Target: a density of 6.07 g/cm³ for MnHgTe2 (P-4m2), with a tolerance of 0.01 g/cm³. We vary the biaxial strain in the (001) plane and calculate each case with MACE-MPA-0 in MACE 0.3.16. The available runs are at -1.5, -0.75, 0, +0.75 and +1.5 % only.

At 0 % the result is 6.09 g/cm³. So far the result is too high. The physics helps here: stretching a crystal usually lowers its density. Following that, we run +1.5 % and obtain 6.03 g/cm³. The linear estimate from the last two runs is about +0.50 %. The nearest setting we can use is +0.75 %: 6.06 g/cm³. That lands within the tolerance around the target 6.07 g/cm³, and we stop.